## Finding a crystal with a wanted density among crystals of space group Cm

Using PET-OMat-S+D3(BJ) in UPET 0.3.1, we will calculate the density of 11 crystals of space group Cm one by one until we find one at 6.088 g/cm³, allowing a deviation of 0.070 g/cm³. Before starting, here is the mean atomic mass of each candidate, which is already known.

```
candidate	mean atomic mass (u)
ZrHf2SeS5	76.39
Sb4Te3S3	96.60
Zn4Be2Cd3Hg3S12	66.80
Zn4Te3S	84.55
Mo2SeS3	61.18
BiSbSe3	113.53
Cd3HgTe3Se	124.95
Hf2TiVO8	48.65
TiSn3SeS7	58.95
W2MoTe3Se3	120.37
Sc2Bi2Te3S3	98.69
```

Since earlier results for crystals of space group Cm show that a higher mean atomic mass mostly comes with a higher density, the mean atomic mass gives us a hint about where to look. We begin with Zn4Be2Cd3Hg3S12. Its calculated density is 5.224 g/cm³. Because the result is too low, we choose Zn4Te3S, whose mean atomic mass of 84.55 u is higher. Its result is 5.418 g/cm³. That falls short, so the next candidate is Sc2Bi2Te3S3, with a higher mean atomic mass of 98.69 u. Its result is 6.108 g/cm³. That value is close enough to the target of 6.088 g/cm³, and this crystal is the one the search was after. It took three runs.